Among 13 crystals that contain tellurium, we search for one whose density is 3.720 g/cm³ within 0.100 g/cm³. The candidates are calculated one by one with PET-MAD-S 1.6+D3(BJ), using UPET 0.3.1.

Each candidate's mean atomic mass is already available and is shown in the table.

```
candidate	structure	mean atomic mass (u)
Mg2CdHg3Te6	C2	127.37
Sb2Te2Se	C2/m	115.54
Ga3TeSe2	Cm	82.45
Mg2Cd2TeSeS2	Pm	68.02
Ga3CuP2Te2	P-4m2	73.73
Bi4Te3S3	Cm	131.49
MoTeSe	Pmn2_1	100.84
Mg4HgTe5	Imm2	93.58
ZnCdTeSe	Pm	96.09
Mg3Te2Se	I-4m2	67.85
BiAs3Te5Se	Cm	115.07
Bi3SbTe3Se3	Cm	136.84
GaSb3Te2Se4	Cm	100.61
```

Among crystals that contain tellurium, a higher mean atomic mass mostly goes with a higher density, according to earlier results. This guided which candidate to try next. For Ga3CuP2Te2, the first candidate, the calculated density is 5.281 g/cm³. Since the value is too high, the next choice is Mg3Te2Se, with a lower mean atomic mass of 67.85 u. Its result is 3.689 g/cm³. This crystal therefore meets the requirement, which completes the search after two runs.